## Search for the biaxial strain in the (0001) plane at which Cd3Hg3SeS5 (P3m1) reaches a target density

For Cd3Hg3SeS5 (P3m1), the biaxial strain in the (0001) plane is varied until the density comes within 0.01 g/cm³ of 6.25 g/cm³, with each setting calculated in VASP at the r2SCAN level. The available settings are limited to -3, -2, -1 and 0 %, and no runs are possible at other values.

Starting at 0 %, the first result is 6.18 g/cm³. The value obtained so far is too low. Since stretching a crystal usually lowers its density, the next run is made with −1 %, which gives 6.25 g/cm³. With this result inside the tolerance, the search is complete after two runs.